**Band gap of crystals that contain tin: search for a set value**

Task: among 10 crystals that contain tin, find one with a band gap of 0.799 eV (tolerance 0.100 eV). Method: WC, in GPAW, one candidate per run. Before these calculations, the structures had been relaxed with r2SCAN. The mean atomic mass of each candidate is already known:

| candidate | structure | mean atomic mass (u) |
|---|---|---|
| Nb6InSn | Pm-3 | 99 |
| GeSn3O8 | Pmmm | 46 |
| TiSiSn2O8 | P3m1 | 37 |
| SnCO4 | R-3m | 32 |
| MgSnAsP | I2_12_12_1 | 62 |
| NbAlSn2O6 | Amm2 | 45 |
| Ni2Sn | P6_3/mmc | 79 |
| Ca2TiSnO6 | P4/mmm | 34 |
| Ca2TiSnO6 | Fm-3m | 34 |
| Mn2AlGaSn2 | P4mm | 74 |

The choice is guided by earlier results for crystals that contain tin, in which those with a higher mean atomic mass mostly have a smaller band gap. For SnCO4, the first candidate, the band gap is 1.710 eV. Above the target, so the choice moves to a higher mean atomic mass. GeSn3O8 (46 u) gives 0.842 eV. The target is 0.799 eV, and this crystal meets it. Total: two runs.